We want the biaxial strain in the (0001) plane at which the density of MoSe2 (P6_3/mmc) reaches 7.03 g/cm³, within 0.02 g/cm³, and we find it with PET-OMat-S+D3(BJ) calculations in UPET 0.3.1. Here the calculations cover -1.5, -0.75, 0, +0.75 and +1.5 % and no other settings.

At −1.5 %, our first calculation gives 7.26 g/cm³.

Right now we are too high. Here the physics helps: stretching a crystal usually lowers its density. That points us to 0 %, which gives 7.10 g/cm³.

A straight line through our last two results says about +0.66 %. We pick +0.75 %, the setting nearest to it, and get 7.03 g/cm³.

We are within the tolerance now, so we can stop. In total it takes three runs.